A target Young's modulus among crystals with the rock-salt structure

This search covers 12 crystals with the rock-salt structure. The target is a Young's modulus of 62.8 GPa, within 10.0 GPa. rev-vdW-DF2 calculations in VASP 6.6.1 are run for one candidate at a time.

For each candidate, the mean nearest-neighbour distance is already available from earlier calculations. These values are collected in the following table.

\begin{tabular}{lr}
\hline
candidate & mean nearest-neighbour distance (Å) \\
\hline
CO & 1.98 \\
InN & 2.34 \\
ScN & 2.25 \\
NiO & 2.08 \\
CdSe & 2.85 \\
PbTe & 3.26 \\
CdO & 2.37 \\
TlI & 3.49 \\
MgO & 2.11 \\
SnS & 2.91 \\
CuTe & 2.73 \\
GeSe & 2.82 \\
\hline
\end{tabular}

The choice of candidates follows a trend seen in earlier results for crystals with the rock-salt structure. In these, a larger mean nearest-neighbour distance usually comes with a lower Young's modulus.

1. The search begins with SnS, which gives a Young's modulus of 81.6 GPa.
2. Too high, so we move to a larger mean nearest-neighbour distance. The candidate is PbTe, at 3.26 Å. The calculation yields 62.9 GPa.

The tolerance is met by this crystal. The search took two runs in total.